Among 10 crystals that contain indium, we want one whose Debye temperature is 276 K, within 20 K. The Debye temperature comes from PW91 calculations in SIESTA, one crystal at a time.

Earlier calculations provide one more number per candidate, the volume per atom. See the table.

\begin{tabular}{lrr}
\hline
candidate & structure & volume per atom (Å³) \\
\hline
AlIn2SbP2 & I-4m2 & 27.48 \\
Sc2InN3 & P-3m1 & 12.06 \\
Li2In & Cmcm & 18.93 \\
LuAlIn2 & P4/mmm & 22.50 \\
InN & zinc blende & 16.48 \\
AlInO3 & R3m & 11.38 \\
AlInBi2 & Amm2 & 29.12 \\
ScInO3 & R3c & 12.67 \\
LuIn2Ge & P4/mmm & 22.93 \\
LuGaIn2 & P4/mmm & 22.71 \\
\hline
\end{tabular}

Earlier results for crystals that contain indium show a pattern. Those with a larger volume per atom mostly have a lower Debye temperature. This guides our choice. The search begins with ScInO3, which gives 503 K. The result is too high, so we go to a larger volume per atom. The next candidate is LuAlIn2 (volume per atom 22.50 Å³). We get 229 K. The linear estimate for the volume per atom is about 20.81 Å³. No crystal left matches it exactly. Li2In comes closest with 18.93 Å³ and gives 279 K. Li2In meets the target with 279 K. We needed three runs in total.